At which biaxial strain in the (010) plane does Bi3SbTe4Se2 (Pm) have a volume per atom of 32.1 Å³? A deviation of up to 0.1 Å³ is accepted. The search uses HSE06+D3 calculations run in VASP. No runs can be made at settings other than -2, -1, 0, +1 and +2 %.

At -1 %, the first run gives 31.6 Å³.
The last result was too low. It follows from physics that stretching a crystal usually gives it more volume. The search accordingly proceeds to +1 %. The run gives 32.6 Å³.
A straight line through the last two runs reaches the target at about 0.0 %. The nearest available setting is 0 %. It gives 32.1 Å³.
The tolerance is met. The search concludes with three runs in total.